Calculations with PBEsol, carried out in the unnamed plane-wave code, are used to find the pressure at which CuCrO2 (R-3m) has a density of 5.63 g/cm³, to within 0.02 g/cm³. At settings other than -2, -1, 0, 0.9, 2.1, 4.5, 9 and 15 GPa, no runs could be done.

A first run is made at 0 GPa. It gives 5.71 g/cm³.

It is known that pressure raises the density. With the current value too high, the search therefore moves to -2 GPa, where the result is 5.64 g/cm³.

The result therefore agrees with the target of 5.63 g/cm³ within the tolerance, and no further run is needed.